# Basal-plane product of resistivity and mean free path of crystals that contain gallium: locating a target value

Which of the 11 crystals that contain gallium has a basal-plane product of resistivity and mean free path of 11.37 ×10⁻¹⁶ Ω m², within 0.30 ×10⁻¹⁶ Ω m², is found by calculating candidates in turn with PBEsol in VASP 6.6.1.

Previous calculations provide the Fermi velocity of all candidates. They are collected in the following table.

| candidate | structure | mean Fermi velocity (×10⁵ m/s) |
|---|---|---|
| Ga2AsP | R-3m | 8.384 |
| GaInP2 | R-3m | 7.074 |
| Ga2InCu | P4/mmm | 12.055 |
| TiGa3 | I4/mmm | 5.500 |
| NbGaN2 | P3m1 | 3.804 |
| Ga2SbP | R-3m | 9.446 |
| TiGaAgRu | I-4m2 | 3.714 |
| GaAgTe2 | R-3m | 7.270 |
| TaGaN2 | P3m1 | 3.953 |
| VGa2 | P6/mmm | 2.801 |
| ZrGa3 | I4/mmm | 7.303 |

The choice is guided by earlier results for crystals that contain gallium: in these, a higher Fermi velocity mostly comes with a smaller basal-plane product of resistivity and mean free path. We start with TaGaN2. The result is 14.61 ×10⁻¹⁶ Ω m². To lower the result, GaInP2 is taken next, with a higher Fermi velocity of 7.074 ×10⁵ m/s. It gives 8.38 ×10⁻¹⁶ Ω m². From the last two results, a straight line places the target near a Fermi velocity of 5.576 ×10⁵ m/s. Nearest among those left: TiGa3 (5.500 ×10⁵ m/s). Result: 13.86 ×10⁻¹⁶ Ω m². The search ends without a match. From the results so far and the rule that guided the search, the wanted crystal should have a Fermi velocity between 5.500 ×10⁵ m/s and 7.074 ×10⁵ m/s, but none of the untried candidates falls in that interval. The closest result was that of TiGa3, at 13.86 ×10⁻¹⁶ Ω m².